## Finding the biaxial strain in its plane that gives CrSbS3 (single layer) the film height I want

The question is at which biaxial strain in its plane the film height of CrSbS3 (single layer) reaches 6.33 Å, within 0.02 Å, and PBEsol calculations in VASP are used to find it. Only -2.4, -1.2, 0, +1.2 and +2.4 % are available as settings for the runs.

The first run, at 0 %, gives 6.22 Å.

The value is below the target. With only one run there is no way to know which direction helps, so a second calculation at -1.2 % follows and yields 6.32 Å.

That falls within the tolerance, so no further runs are needed.